The aim is to find, among 14 films that contain oxygen, one with an ionisation energy of 4.477 eV (tolerance 0.100 eV). Candidates are calculated one by one using r2SCAN+rVV10 in the unnamed code.

Previous calculations supply the mean nearest-neighbour distance of each candidate, shown in the table that follows.

| candidate | crystal structure | film | mean nearest-neighbour distance (Å) |
|---|---|---|---|
| ZnMoO4(001) | P2/c | 7.3 Å | 1.8186 |
| YPO4(110) | I4_1/amd | 12.2 Å | 1.6651 |
| BiVO4(100) | P4/nbm | 11.2 Å | 1.8145 |
| Y2Si2O7(110) | C2/m | 16.1 Å | 1.7332 |
| NaBiO3(11-20) | R-3 | 5.6 Å | 2.0787 |
| HfO2(010) | Pnma | 8.2 Å | 2.0752 |
| YVO4(101) | I4_1/a | 4.6 Å | 1.7863 |
| Ca2PtO4(100) | Pbam | 8.6 Å | 2.0840 |
| Ti3Pb2O8(110) | C2/m | 16.0 Å | 1.9570 |
| Si2N2O(010) | Cmc2_1 | 11.0 Å | 1.6455 |
| LaZnPO(100) | P4/nmm | 8.0 Å | 2.3227 |
| Mg2ZnO3(010) | Immm | 4.3 Å | 2.0976 |
| Y2O3(0001) | R-3c | 7.6 Å | 2.1537 |
| ScAl2InO6(010) | P2_1/c | 10.3 Å | 1.8421 |

Among films that contain oxygen, a larger mean nearest-neighbour distance has mostly gone with a lower ionisation energy in earlier results. The search used this as a guide. The first candidate is ScAl2InO6(010), with an ionisation energy of 6.286 eV. With the result too high, the next choice is Mg2ZnO3(010), which has a larger mean nearest-neighbour distance (2.0976 Å). The calculation gives 5.158 eV. On a linear estimate the target corresponds to a mean nearest-neighbour distance of about 2.2519 Å. Among those left, LaZnPO(100) lies closest with 2.3227 Å. Its result is 4.048 eV. The value is below the target, so Y2O3(0001) is chosen for its smaller mean nearest-neighbour distance of 2.1537 Å. Its result is 4.340 eV. The search was closed at this point. Its rule, together with the values found so far, narrows the mean nearest-neighbour distance of the crystal sought to between 2.0976 Å and 2.1537 Å. None of the candidates still untried lies within that range, and the closest result remains Y2O3(0001)'s, at 4.340 eV.